### Search among crystals of space group P-6m2 that contain copper for a prescribed volume per atom

The search covers 14 crystals of space group P-6m2 that contain copper, with the aim of finding a volume per atom of 15.935 Å³ (tolerance 0.300 Å³). Candidates were calculated one after another with r2SCAN in the unnamed plane-wave code. The candidates and their known values of mean atomic mass are given in the table below.

```
candidate   mean atomic mass (u)
La2GaNi8Cu                  73.4
Na2LiCuSe2                  45.7
TiTaCu2                     89.0
Co3Cu5                      61.8
Al2Ni3Cu                    48.9
NiCu3                       62.3
InCu6Sn                     76.9
Al2InCuO4                   37.0
ZrTaCu2                     99.8
CuIr3                      160.1
MgCuO2                      30.0
TiNbCu2                     67.0
InCuAu2                    143.1
HfTaCu2                    121.6
```

Among crystals of space group P-6m2 that contain copper, a higher mean atomic mass has mostly gone with a larger volume per atom in earlier results, and the selection was made accordingly.

The search starts with InCu6Sn, which gives 13.938 Å³.

Since the value falls short of the target, ZrTaCu2 was taken next because of its higher mean atomic mass of 99.8 u. The result is 16.163 Å³.

This crystal meets the criterion, and the search stops here.